Tuning the minimum direct gap of CdCuAgSiTe4 (I-4) by biaxial strain in the (001) plane

For CdCuAgSiTe4 (I-4), the biaxial strain in the (001) plane is sought at which the minimum direct gap equals 1.063 eV within a tolerance of 0.006 eV. The calculations use HSE06 in VASP. At settings other than -0.8, 0, +0.8 and +1.6 %, no runs could be done.

The search begins at -0.8 %, where the result is 1.193 eV. At the outermost setting the first result exceeds the target. The remaining candidates all lie on one side of it, so 0 % follows, with the result 1.156 eV. By a linear estimate based on the last two runs, the target lies at about +2.01 %. The next run is therefore at +1.6 %, with the result 1.067 eV. The result therefore agrees with the target of 1.063 eV within the tolerance, and no further run is needed.